The task: among 12 crystals that contain manganese, find one with a density of 9.54 g/cm³, give or take 0.40 g/cm³. Each candidate is calculated separately with LDA, using Quantum ESPRESSO. For every candidate the mean atomic mass is already known. Here it is:

\begin{tabular}{lrr}
\hline
candidate & structure & mean atomic mass (u) \\
\hline
Mn3GaN & Pm-3m & 50 \\
MnAu3B2C2 & P-6m2 & 86 \\
Mn2FePt3 & Cmmm & 125 \\
Mn3ZnN & Pm-3m & 49 \\
Mn2P2O7 & P2\_1/c & 26 \\
MnNiAg2 & P4/mmm & 82 \\
MnCo & WC type & 57 \\
Mn3Cr3Ir2 & P-6m2 & 88 \\
Zr12MnCoTe4 & P-62m & 95 \\
MnZn3 & Cu3Au type & 63 \\
Mn2P2O7 & C2/m & 26 \\
La2MnFeO6 & Fm-3m & 48 \\
\hline
\end{tabular}

Among crystals that contain manganese, a higher mean atomic mass has mostly gone with a higher density in earlier results, which tells us where to look. First up is Mn3ZnN, with a result of 8.08 g/cm³. Since the result is too low, MnCo comes next. Its mean atomic mass of 57 u is higher. The calculation gives 9.72 g/cm³. That matches the target of 9.54 g/cm³, so the search ends with this crystal.